How the share of Sn replaced by Ge can bring MgSn3O4 (single layer) to a wanted maximum zone-centre vibration frequency

In this section I look for the share of Sn replaced by Ge that brings the maximum zone-centre vibration frequency of MgSn3O4 (single layer) to 524.6 cm⁻¹, within 4.0 cm⁻¹, with calculations done in MACE at the MACE-MPA-0 level. Only the settings 0, 33.3, 66.7 and 100 % were available for the runs.

The first run, at 66.7 %, gives 556.1 cm⁻¹. As the value so far is too high and one run gives no direction, a second calculation at 100 % was carried out, with the result 576.8 cm⁻¹. The previous step went the wrong way, and so the next run at 33.3 %, on the other side, gives 525.0 cm⁻¹. As this falls within the allowed deviation from 524.6 cm⁻¹, the search stopped here, having taken three runs in total.